Calculations with PBE+D3(BJ) in VASP were used to find at which share of Se replaced by S the density of MoSnSe4 (P2_1/m) came to 6.291 g/cm³, within 0.090 g/cm³. The available settings were limited to 0, 12.5, 50, 75 and 100 %, and no runs were made at other values.

Starting at 100 %, the calculation returned 4.770 g/cm³.
The value from the first run was too low, and that run had already used a setting at the limit of the range. This left settings on one side only. The run with 75 % gave 5.248 g/cm³.
A linear estimate from the last two runs gave about 20 %, and the calculation was therefore made at 12.5 %, the nearest setting, yielding 6.278 g/cm³.
The target of 6.291 g/cm³ was thereby met within the tolerance, and the search ended after three runs.